The task is to find the pressure at which K4Cd2CS2 (P4/mmm) has a density of 2.92 g/cm³, to within 0.02 g/cm³. Calculations with revPBE, performed in the unnamed plane-wave code, provide the answer. Calculations can be carried out only at the following settings: 0, 0.5, 1, 1.5 and 2 GPa.

A first calculation is made at 0 GPa. The result is 2.84 g/cm³.

The value obtained so far is too low. Since pressure raises the density, the next run uses 1 GPa, which gives 3.01 g/cm³.

A linear estimate from the last two runs places the target near 0.47 GPa. We therefore run at 0.5 GPa, the closest setting available, and obtain 2.93 g/cm³.

This agrees with the target of 2.92 g/cm³ within the tolerance, which concludes the search after three runs.